Step by step: matching a target bulk modulus among crystals that contain nitrogen

Our goal is a crystal with a bulk modulus of 281 GPa, within 8 GPa, chosen from 17 crystals that contain nitrogen. The calculations use PBEsol in VASP, and we run them for one candidate at a time. Before we begin, it helps to look at the formation energy of each candidate. The values come from earlier calculations and are shown below.

```
candidate,formation energy (eV/atom)
Y2AlInN4 (R3m),-1.109
HfTi2CN2 (P-3m1),-1.636
LiZnN (P2_1/c),-0.287
Zr2HfN3 (I4/mmm),-1.976
B3P2N (Imm2),-0.429
TaNbN2 (Pmm2),-1.372
AlGa2N3 (Immm),-0.574
Na3PN2O6 (Imm2),-1.224
Ga3BP3N (Amm2),-0.318
Al2PN (Pmc2_1),-0.867
Ta3VN2 (P3m1),-0.955
YScIn2N4 (P2/m),-0.895
Ga6As5N (P31m),-0.280
TiCdN2 (I-42d),-0.764
Y2Sc5InN8 (P4/mmm),-1.688
Al3BN4 (P-43m),-1.255
Nb2SN (P6_3/mmc),-1.075
```

Among crystals that contain nitrogen, a higher formation energy mostly goes together with a lower bulk modulus, as earlier results show. This gives us a useful hint for choosing the next candidate. The first candidate is Al2PN. Its bulk modulus comes out as 128 GPa. Since the value is too low, a crystal with a lower formation energy is chosen next. This is Y2Sc5InN8, with -1.688 eV/atom, and it gives 194 GPa. Too low. So the next pick has a lower formation energy. Zr2HfN3, with -1.976 eV/atom, gives 276 GPa. This lies close enough to 281 GPa, so the search ends with this crystal after three runs.